We want the strain along [001] under uniaxial stress at which Zr2TiNbSi4 (Pmmm) has a uniaxial stress of 0.577 GPa. A tolerance of 0.100 GPa is allowed. The runs use PBE in GPAW. The setting is limited to a fixed set. It can take -1, -0.5, +0.5 and +1 %, and nothing in between.

We start at -1 %. The result is -1.259 GPa. So far the value is too low. Physics helps here: more stretching needs more tensile stress. The next run therefore uses -0.5 % and gives -0.630 GPa. A straight line through the last two runs reaches the target at about +0.46 %. The nearest available setting is +0.5 %. It gives 0.638 GPa. The result lies within the tolerance, so the search is over.